This section determines the share of Sn replaced by Zr at which SnS2 (P6_3mc) attains a density of 3.91 g/cm³, within 0.03 g/cm³, using r2SCAN+D3(BJ) calculations carried out in VASP. Calculations are available at 0, 25, 50, 75 and 100 % and at no other settings.

At 25 %, the starting point, the result is 4.22 g/cm³. Too high as it stands, the result leaves open which direction to take, so a second calculation follows at 75 %. It yields 3.90 g/cm³.

The target of 3.91 g/cm³ is thereby met within the tolerance, after two runs in all. By interpolation between the runs, a value of exactly 3.91 g/cm³ lies at about 73.4 %.